The aim is to find, among 9 crystals of space group R-3 that contain platinum, a crystal whose formation energy is -0.47 eV/atom to within 0.06 eV/atom. Candidates are calculated one after another using PBE+U in VASP. For each candidate, the volume per atom has already been calculated. These values are as follows.

| candidate | volume per atom (Å³) |
|---|---|
| MnPtO3 | 11.9 |
| CrPtO3 | 11.3 |
| NiPt3O4 | 11.8 |
| CrPtB2O6 | 9.6 |
| Cr7PtO12 | 10.1 |
| EuPt5Bi | 19.8 |
| EuPt5Sn | 19.1 |
| Gd6CoPt7 | 21.2 |
| Gd3Ag3Pt | 23.8 |

The selection is guided by a trend seen in earlier results for crystals of space group R-3 that contain platinum: those with a larger volume per atom tend to have a higher formation energy.

Calculation begins with EuPt5Sn, which gives -0.56 eV/atom.

Being too low, the last result points to a larger volume per atom. EuPt5Bi, with 19.8 Å³, is calculated next and gives -0.47 eV/atom.

This is the crystal that was sought, and the search ends here.